The task is to identify, from 13 crystals that contain silicon, a crystal whose minimum direct gap equals 2.45 eV within 0.10 eV. I proceed candidate by candidate, calculating the minimum direct gap with r2SCAN+rVV10 in VASP. I did not relax the structures with the method used for the properties but beforehand, with PBE. For each candidate the mean atomic mass is already known. It is listed in the following table.

```
candidate   structure  mean atomic mass (u)
Si3Ge            C2/m                  39.2
Li4SiGeTe6         Cm                  74.5
TiSiO4         C222_1                  23.3
Ti5SiN8          R-3m                  27.1
SiGe5N8          R-3m                  35.9
RuSi            P2_13                  64.6
Hf5SiN8         F-43m                  73.8
Zr5SiN8          R-3m                  42.6
Si2GeN4            Pm                  26.4
Si3GeO8          Cmmm                  23.7
SiGe             R-3m                  50.4
SiC          wurtzite                  20.0
Hf5SiN8          R-3m                  73.8
```

My choice is guided by earlier results for crystals that contain silicon, in which those with a higher mean atomic mass mostly show a smaller minimum direct gap.

A first calculation, for Hf5SiN8 (R-3m), gives 1.69 eV. Since the value falls short of the target, the next candidate should have a lower mean atomic mass. I chose SiGe (50.4 u) and obtained 0.69 eV. Against the tendency I had assumed, SiGe moves the value away from the target. This shows that the mean atomic mass does not determine everything. The search continues. As the value is too low, I went on to Si2GeN4, whose mean atomic mass of 26.4 u is lower. The calculation gives 4.09 eV. On a linear estimate, the target corresponds to a mean atomic mass of about 38.0 u. Among the candidates not yet tried, Si3Ge is closest with 39.2 u. Its result is 1.02 eV. From the last two results, a linear estimate gives a mean atomic mass of about 33.2 u for the target. The candidate left with the closest mean atomic mass is SiGe5N8 (35.9 u), and it gives 2.51 eV. The search is over: this is the crystal that meets the target of 2.45 eV.